Finding the pressure that gives Zr2Hf3N5 (R-3m) a chosen lattice parameter a

This section looks for the pressure at which the lattice parameter a of Zr2Hf3N5 (R-3m) comes to 3.16 Å (to within 0.01 Å). The calculations use PET-OMAD-S in UPET. Only the settings 0, 4, 8 and 12 GPa are available for calculation.

Starting at 4 GPa, we obtain 3.18 Å. The current value is too high. It is known that pressure usually shortens the lattice parameters, so the appropriate next step is 8 GPa, for which the value is 3.16 Å. Since this is close enough to 3.16 Å, the search ends at this point.